**Selecting from films that contain zinc by band gap**

Which of 13 films that contain zinc has a band gap of 1.566 eV, within 0.070 eV? We calculate the band gap one candidate at a time with PBE in VASP.

From earlier calculations we already know the mean nearest-neighbour distance of every candidate. The table collects these values.

```
candidate,crystal structure,film,mean nearest-neighbour distance (Å)
MgZnTe2(11-20),P3m1,8.9 Å,2.671
LiZn3(0001),P6_3/mmc,6.6 Å,2.744
ZnCdHgTe3(010),Imm2,4.6 Å,2.705
Li5Zn7In2P7(110),–,"14 Å, In at the surface",2.493
ZnNi2Cu(110),Heusler,4.0 Å,2.447
ZnO(110),zinc blende,6.5 Å,1.929
ZnS2(001),Pa-3,12.0 Å,2.209
ZnSnSb2(110),I-42d,6.8 Å,2.719
Zn2Al5(001),C2/m,8.3 Å,2.727
Zn4CdTeS4(11-20),R3m,8.0 Å,2.357
Mg4ZnO5(001),Immm,22.6 Å,2.094
MgZn(100),Pmmn,7.8 Å,2.766
Zn3Ag3Au2(111),–,"10 Å, Zn at the surface",2.830
```

Among films that contain zinc, a larger mean nearest-neighbour distance mostly goes with a smaller band gap, according to earlier results. This guides our choice of candidates.

MgZnTe2(11-20) comes first. Its band gap is 2.168 eV.

That is too high, so we take a crystal with a larger mean nearest-neighbour distance: Zn3Ag3Au2(111), with 2.830 Å. It gives 0.000 eV.

A linear estimate from the last two results suggests a mean nearest-neighbour distance of roughly 2.715 Å. The closest remaining candidate is ZnSnSb2(110) (2.719 Å), which yields 0.000 eV.

That is too low, so we take a crystal with a smaller mean nearest-neighbour distance: ZnCdHgTe3(010), with 2.705 Å. It gives 1.533 eV.

The result satisfies the target 1.566 eV, so the search ends here. It takes four runs.